Target: a volume per atom of 25.015 Å³ for CdPbSeS (R3m), within 0.020 Å³. I vary the strain along [0001] under uniaxial stress and calculate with PBE, using GPAW. Only -2, -1, 0, +1 and +2 % can be computed, so I stay with those.

The first run, at -2 %, gives 24.927 Å³.

I need to correct a value that is too low. Given that stretching a crystal usually gives it more volume, the setting to try is -1 %. It yields 25.011 Å³. That meets the target of 25.015 Å³, and I end the search.